Finding the pressure at which MgSc2O4 (R3m) reaches a given mean nearest-neighbour distance

Consider MgSc2O4 (R3m). Calculations with PBEsol in SIESTA are used to find the pressure at which its mean nearest-neighbour distance equals 1.996 Å, to within 0.002 Å. Runs are available only at 0, 2.5, 5 and 10 GPa, and no intermediate settings may be used.

A first calculation at 0 GPa yields 2.020 Å. At this stage the value is too high. It is known that pressure usually brings the atoms closer together, and so the setting 5 GPa should bring the value closer to the target. The run gives 1.997 Å. The result lies within the tolerance, and the search for 1.996 Å is complete after two runs.